Looking through crystals of space group Imma for a given minimum direct gap

Here we search among 11 crystals of space group Imma for one with a minimum direct gap of 1.47 eV, within 0.08 eV. Each candidate is calculated in turn with LDA in GPAW. The crystal structures had been relaxed with r2SCAN before these calculations.

The table below lists the known mean atomic mass of each candidate.

```
candidate  mean atomic mass (u)
PbTiO3                       61
SiGe2                        58
ZnAlInO4                     39
ZnSnO2                       54
SrTiO3                       37
TiSnO3                       43
CaTiO3                       27
BaPbO3                       79
SnSeS                        77
ZrSnS4                       56
Ca3SiSe                      45
```

Within crystals of space group Imma, earlier results show the mean atomic masses and minimum direct gaps mostly moving in opposite directions, with a higher mean atomic mass usually meaning a smaller minimum direct gap. This is what guides our choice.

The first candidate is ZnSnO2, and its minimum direct gap comes out as 1.84 eV. That is too high, so next comes a crystal with a higher mean atomic mass: PbTiO3, whose mean atomic mass is 61 u. It gives 1.51 eV. Its value matches the target of 1.47 eV within the tolerance, so this is the crystal the search was meant to find.